Which of 11 aluminium vacancies in crystals that contain iridium has a defect formation energy of 2.07 eV, within 0.10 eV? You calculate the defect formation energy for one candidate at a time with PBEsol in VASP 6.6.1.

The following table shows, for each candidate, the maximum shift of a host atom that earlier calculations report.

```
candidate,crystal structure,defect,max. shift of a host atom (Å)
Al4Ir2Ru2Mo,P3m1,"Al vacancy (next to 1 Ir, 3 Mo and 6 Ru), cell of 35 atoms",1.114
Al9CuAgIr,P4mm,"Al vacancy (next to 8 Al and 4 Ir), cell of 23 atoms",0.155
Al3Cu2Ir,Cmmm,"Al vacancy (8-fold site), cell of 23 atoms",0.239
Al6Ni2IrRu3,P4mm,"Al vacancy (next to 6 Al, 2 Ir, 2 Ni and 4 Ru), cell of 23 atoms",0.086
Al4CoIr,P4/mmm,"Al vacancy, cell of 23 atoms",0.201
Al4Co2NiIr,Pmm2,"Al vacancy (next to 2 Co, 4 Ir and 2 Ni), cell of 31 atoms",0.047
Al5Cu4Ir,P4/m,"Al vacancy (8-fold site), cell of 29 atoms",0.221
AlIr,CsCl type,"Al vacancy, cell of 31 atoms",0.061
AlCuIr,Pmmm,"Al vacancy, cell of 23 atoms",0.081
Al2RhIr,P4/mmm,"Al vacancy, cell of 31 atoms",0.068
Al5Rh4Ir,P4/m,"Al vacancy (next to 8 Rh), cell of 29 atoms",0.063
```

Among aluminium vacancies in crystals that contain iridium, those with a larger maximum shift of a host atom mostly have a lower defect formation energy in earlier results, and this guides our choice. You start with the Al vacancy in Al4Ir2Ru2Mo, which gives -0.47 eV. The value is too low. Next is the Al vacancy in Al3Cu2Ir, whose maximum shift of a host atom of 0.239 Å is smaller, and the result is 1.47 eV. Too low, so you choose the Al vacancy in Al6Ni2IrRu3, whose maximum shift of a host atom is smaller at 0.086 Å. The calculation gives 3.87 eV. A straight line through the last two results puts the target at a maximum shift of a host atom of about 0.201 Å. Of the candidates left, the Al vacancy in Al4CoIr comes nearest with 0.201 Å, and it gives 2.03 eV. That matches the target of 2.07 eV, and the search ends after four runs.